This section follows a search through 10 crystals that contain aluminium for a formation energy of -2.83 eV/atom, with a tolerance of 0.10 eV/atom, where each candidate was calculated in turn with PBEsol in Quantum ESPRESSO. For each candidate, the mean nearest-neighbour distance is already known from previous calculations and is shown below.

\begin{tabular}{lrr}
\hline
candidate & structure & mean nearest-neighbour distance (Å) \\
\hline
AlNi & R-3m & 2.482 \\
Al2In5SbAs6 & Imm2 & 2.593 \\
NbAl2Co & I-4m2 & 2.689 \\
ScAlSiO & R-3m & 2.108 \\
Al3Rh & R-3m & 2.600 \\
La3Al2RuO9 & P4/mmm & 2.053 \\
Al4CoNiPt2 & Cmmm & 2.518 \\
ScAl2InO6 & P-3m1 & 1.925 \\
Ti4AlGa3 & Pmmm & 2.768 \\
Al2GaAsN2 & I-4m2 & 2.031 \\
\hline
\end{tabular}

Earlier results for crystals that contain aluminium show that those with a larger mean nearest-neighbour distance mostly have a higher formation energy, and this guided the choice of candidates.

The search begins with Al3Rh, which gives a formation energy of -0.41 eV/atom. To bring the value down, the search moves to a smaller mean nearest-neighbour distance and takes Al2GaAsN2 (2.031 Å), which gives -0.55 eV/atom. Being too high, the result leads to ScAl2InO6, a candidate with a smaller mean nearest-neighbour distance of 1.925 Å. Its calculation gives -2.86 eV/atom. This is the crystal the search was looking for, so no further candidates were examined.